### Choosing among crystals that contain aluminium by minimum direct gap

In this exercise, the minimum direct gap of 10 crystals that contain aluminium is calculated one candidate at a time, using HSE06@PBE in GPAW, until one comes within 0.200 eV of 0.936 eV. Each crystal structure was first relaxed with PBE, and the calculations were then performed on the relaxed structures. The following table gives the known mean atomic mass for each candidate.

| candidate | structure | mean atomic mass (u) |
|---|---|---|
| Al6Sb2As3P | Cm | 55.10 |
| NaAlH4 | I-4m2 | 9.00 |
| LaLuAl2O6 | Pmma | 46.38 |
| YAlIn2N4 | I-42m | 50.19 |
| BeAl2O4 | Pnma | 18.14 |
| AlGaInP3 | Cm | 50.74 |
| AlGa2InAs4 | Cm | 72.62 |
| YAl2InN4 | Pmm2 | 39.21 |
| Mg2AlGaIn2O8 | Pm | 35.92 |
| Al4GaSbP4 | Cm | 42.33 |

Among crystals that contain aluminium, a higher mean atomic mass has mostly gone with a smaller minimum direct gap in earlier results. This helps us decide which candidate to try.

The first candidate is NaAlH4, whose minimum direct gap comes out at 3.210 eV. The value lies above the target, and the next choice is therefore Mg2AlGaIn2O8, with a higher mean atomic mass of 35.92 u. Its result is 3.744 eV. Contrary to the rule of thumb, Mg2AlGaIn2O8 takes us further from the target. Clearly the mean atomic mass does not decide everything, but we carry on. Since the value is too high, we try Al6Sb2As3P, whose mean atomic mass is higher at 55.10 u. The result is 1.621 eV. This is too high, so the next candidate should have a higher mean atomic mass: AlGa2InAs4, with 72.62 u. It gives 0.891 eV. That is within the tolerance, so the search ends here after four runs.